For AlCuAgPt (Pmmm), the strain along [010] under uniaxial stress is varied until the transverse strain reaches -0.40 % within 0.08 %, with each run calculated by optB88-vdW in VASP. The choice is limited to -1.6, -0.8, +0.8 and +1.6 %, because runs were possible only at these settings.

We start at +1.6 %, which gives -0.75 %. Up to this point the value was too low. It is known that a crystal that is stretched in one direction usually shrinks across it, so the search moved to -0.8 % and obtained 0.38 %.

A straight line through the last two runs reaches the target at about +0.86 %. The nearest available setting is +0.8 %, which gives -0.37 %. The difference from the target is within the tolerance, and the search was complete after three runs.